HfO2 (P4_2/nmc): reaching a target maximum zone-centre phonon frequency without LO shift by varying the biaxial strain in the (001) plane

At which biaxial strain in the (001) plane does the maximum zone-centre phonon frequency without LO shift of HfO2 (P4_2/nmc) reach 641.3 cm⁻¹, within 2.0 cm⁻¹? We answer this with calculations using PBE in VASP. The calculations can be done only at -0.75, 0, +0.75 and +1.5 %.

We begin with 0 %. This gives 658.5 cm⁻¹. The result is above the target. We do not yet know the direction. A second run at +0.75 % gives 642.3 cm⁻¹. The result agrees with 641.3 cm⁻¹ within the tolerance. The search ends after two runs.